The change in volume per atom of AlN (wurtzite) was to be brought to −1.81 %, within 0.10 %, by choice of the pressure. The runs used PBEsol in Quantum ESPRESSO. Runs were possible only at the following settings: 1.5, 3, 4.5 and 6 GPa.

A first run at 1.5 GPa gave −0.73 %. After the first run at an extreme setting gave a value that was too high, the search was limited to settings on one side. The result for 3 GPa was −1.44 %.

The direction was right but the step too short. The next run, at 4.5 GPa, gave −2.12 %. The search ended without a match. The settings 3 GPa and 4.5 GPa are neighbours, and their results bracketed −1.81 %, yet both fell outside the tolerance. The nearest was 4.5 GPa, at −2.12 %. Linear interpolation between them placed the target at about 3.8 GPa.